Let's search 15 crystals of space group R3m for one whose transverse speed of sound comes to 1.862 km/s, within 0.100 km/s, calculating one candidate at a time with PET-OMAD-S in UPET.

From earlier calculations we already know the mean nearest-neighbour distance of each candidate:

```
candidate    mean nearest-neighbour distance (Å)
GaInAsN                                    2.238
Zn3Cd2TeS4                                 2.401
Al3Ga2As5                                  2.455
Si6GeC7                                    1.893
Si5Ge4Sn                                   2.407
WSiC2                                      1.924
NbSiC2                                     1.954
Zn3Cd3HgSe7                                2.511
BaSiGe                                     2.805
CuSiAsS                                    2.214
GaInSb2                                    2.695
Cd5Te4Se                                   2.756
B4Sb2AsP                                   2.070
W3Mo4                                      2.716
InAuTe2                                    2.750
```

Here is what guides the choice: among crystals of space group R3m, a larger mean nearest-neighbour distance mostly goes with a lower transverse speed of sound, going by earlier results.

Our first calculation is for B4Sb2AsP, which comes to 3.932 km/s. The value is too high. A crystal with a larger mean nearest-neighbour distance is taken next, Zn3Cd3HgSe7 (2.511 Å), and gives 1.810 km/s. This is the crystal that meets 1.862 km/s, and we stop.